**Setting the strain normal to the plane of GaCo (CsCl type) by adjusting the biaxial strain in the (111) plane**

This search targets a strain normal to the plane of 0.89 % (within 0.10 %) for GaCo (CsCl type) by varying the biaxial strain in the (111) plane. All runs use PET-OMat-S in UPET. I could only run calculations at -1.5, -0.75, +0.75 and +1.5 %, so the answer is restricted to these settings.

A first calculation at −1.5 % results in 1.13 %. At this point my result was too high. It is known that a crystal that is stretched in a plane usually gets thinner across it, so the next setting I chose was +0.75 %, and it yielded −0.49 %. Since the results at −1.5 % and +0.75 % bracket the target, I choose −0.75 %, between them, and obtain 0.53 %. The search ended without a match. Between the adjacent settings −1.5 % and −0.75 %, the result passes through 0.89 %, but neither run falls within the tolerance. Of the two, −1.5 % comes closest with 1.13 %. Interpolating linearly, I estimate that the target corresponds to about −1.20 %.